### Which of the films with (11-20) faces that contain selenium meets an ionisation energy target

Of 11 films with (11-20) faces that contain selenium, which reaches an ionisation energy of 5.65 eV (tolerance 0.05 eV)? Each candidate is calculated in turn with PBEsol in Quantum ESPRESSO.

Earlier calculations give the following mean nearest-neighbour distance for the candidates.

```
candidate,crystal structure,film,mean nearest-neighbour distance (Å)
Zn2SeS(11-20),R3m,7.8 Å,2.303
BeCdSeS(11-20),R3m,5.8 Å,2.180
SnPb4TeSe4(11-20),R3m,4.3 Å,2.808
Sn5Se4S(11-20),R-3m,8.4 Å,2.726
HgCdSe2(11-20),P3m1,6.5 Å,2.593
MgHg2SeS2(11-20),P3m1,8.4 Å,2.473
K3Ca3Se2C3O7F3(11-20),–,"8 Å, Se at the surface",1.818
Hg5Te3Se2(11-20),R3m,9.0 Å,2.671
InCuSe2(11-20),P3m1,6.1 Å,2.433
CdHgSeS(11-20),R3m,6.4 Å,2.515
Cd2HgTe2Se(11-20),P3m1,6.7 Å,2.688
```

The choice of candidate relies on earlier results for films with (11-20) faces that contain selenium, in which a larger mean nearest-neighbour distance mostly came with a lower ionisation energy.

The first candidate, BeCdSeS(11-20), gives 6.03 eV. The result is too high. The next candidate is MgHg2SeS2(11-20), with a larger mean nearest-neighbour distance of 2.473 Å. It gives 5.75 eV. Linear estimate from the last two results: mean nearest-neighbour distance about 2.578 Å. Closest remaining candidate HgCdSe2(11-20) (2.593 Å) gives 5.67 eV. The target was 5.65 eV, and this crystal meets it. Search stopped after three runs.